The task is to find, among 11 films with (100) faces that contain fluorine, one with an ionisation energy of 5.906 eV to within 0.100 eV. I run HSE06 in VASP for one candidate after another. The geometries come from a prior relaxation carried out with PBEsol. For each candidate, the band gap from earlier calculations is:

\begin{tabular}{lrrr}
\hline
candidate & crystal structure & film & band gap (eV) \\
\hline
BaIF(100) & P4/nmm & 9.2 Å & 4.583 \\
Cs2IF(100) & P4/mbm & 13.1 Å & 3.274 \\
BaCdAsF(100) & P4/nmm & 13.1 Å & 1.667 \\
Sr2Zn2AsPF2(100) & – & 8 Å, P at the surface & 1.831 \\
LaTeF(100) & P4/nmm & 10.6 Å & 2.034 \\
Sr2Zn2BiAsF2(100) & – & 8 Å, Bi at the surface & 0.707 \\
Cs3H3Br2F4(100) & – & 9 Å, Br at the surface & 5.289 \\
SrZnAsF(100) & – & 8 Å, As at the surface & 1.755 \\
BaZnAsF(100) & P4/nmm & 8.4 Å & 1.781 \\
Sr2Zn2SbAsF2(100) & – & 8 Å, Sb at the surface & 1.125 \\
CsHF2(100) & – & 9 Å, F at the surface & 8.106 \\
\hline
\end{tabular}

Earlier results for films with (100) faces that contain fluorine show that those with a larger band gap mostly have a higher ionisation energy. I use this to choose the next candidate.

The first candidate is BaCdAsF(100), with an ionisation energy of 3.940 eV.

Since this falls short, the next candidate should have a larger band gap. I choose Cs2IF(100), at 3.274 eV, and get 4.095 eV.

The result is below the target. Next is Cs3H3Br2F4(100), with a larger band gap of 5.289 eV, which gives 7.130 eV.

Drawing a straight line through the last two points, I expect the target near a band gap of 4.476 eV. I take BaIF(100), at 4.583 eV the nearest one left, and get 5.881 eV.

The result lies within the tolerance, so this crystal is the one sought.